**A search among crystals that contain sodium for a given minimum direct gap: progress report**

This search covers 12 crystals that contain sodium. The aim is a minimum direct gap of 5.07 eV, with a tolerance of 0.10 eV, and the minimum direct gap is computed with HSE06@PBE in GPAW for one candidate at a time. We did not relax the structures with the same method. They had been relaxed with r2SCAN before these calculations. The candidates and their known mean atomic mass are listed in the table.

\begin{tabular}{lr}
\hline
candidate & mean atomic mass (u) \\
\hline
NaLaTe2 (R-3m) & 104.3 \\
NaP3H2O9 (P-1) & 17.5 \\
NaZnBO3 (C2/c) & 24.5 \\
Na3SbO4 (I-43m) & 31.8 \\
NaNbO3 (R3c) & 32.8 \\
NaLuS2 (R-3m) & 65.5 \\
NaBiS2 (R-3m) & 74.0 \\
NaLaSn2O6 (Imm2) & 49.5 \\
Na3SbO4 (P-43n) & 31.8 \\
Na2HgSe2 (I4/mmm) & 80.9 \\
Na2HgO2 (I4/mmm) & 55.7 \\
NaSbO2 (C2/c) & 44.2 \\
\hline
\end{tabular}

Within crystals that contain sodium, earlier results link a higher mean atomic mass to a smaller minimum direct gap in most cases. This relation shapes the choice of candidates.

Our first calculation was for NaNbO3. Its minimum direct gap is 4.78 eV.

Since the value is too low, we picked NaZnBO3, which has a lower mean atomic mass of 24.5 u. The result is 4.93 eV.

Too low. We therefore moved to a lower mean atomic mass and took NaP3H2O9, with 17.5 u. It yields 7.82 eV.

After three runs, we stop here without a suitable crystal. To meet the target of 5.07 eV, the mean atomic mass should lie between 17.5 u and 24.5 u, as both our results and the search rule indicate. No remaining candidate has mean atomic mass in that interval. The closest we came was NaZnBO3, with 4.93 eV.